Searching among crystals that contain vanadium for a chosen formation energy

Here, 13 crystals that contain vanadium are candidates for a formation energy of −0.953 eV/atom, with a tolerance of 0.070 eV/atom. Their formation energies are calculated singly with PBEsol, run in VASP 6.6.1, until one fits. For each candidate, the volume per atom is already known from previous calculations:

| candidate | volume per atom (Å³) |
|---|---|
| VNi2Pd3Si3 (Amm2) | 12.94 |
| HfTaVC3 (P3m1) | 10.63 |
| V3Mn3SnPb (P3m1) | 14.45 |
| VCdO3 (Pnma) | 10.47 |
| YVO3 (P6_3/mmc) | 12.23 |
| Hf2VN3 (P-3m1) | 10.42 |
| Nb3V2N5 (I4/mmm) | 9.79 |
| VRuBi2O6 (P4/mmm) | 11.78 |
| VCoSi2 (Pmmm) | 11.46 |
| HfTiVN3 (I4mm) | 9.90 |
| Nb2VCN2 (I4mm) | 10.09 |
| TaV2N3 (R32) | 9.21 |
| Rb2VAsP (Immm) | 27.27 |

Previous results for crystals that contain vanadium reveal that the volume per atom and the formation energy tend to rise together, those with a larger volume per atom mostly having a higher formation energy. This helps to narrow the search.

1. The search starts with VCoSi2, which gives −0.439 eV/atom.
2. Since the value is too high, the next candidate should have a smaller volume per atom. TaV2N3, with 9.21 Å³, gives −1.362 eV/atom.
3. A linear estimate from the last two results gives a volume per atom of about 10.21 Å³. Nb2VCN2 is nearest among those left. Its volume per atom is 10.09 Å³, and it gives −0.973 eV/atom.

This is the crystal the search was meant to find, and it took three runs to reach it.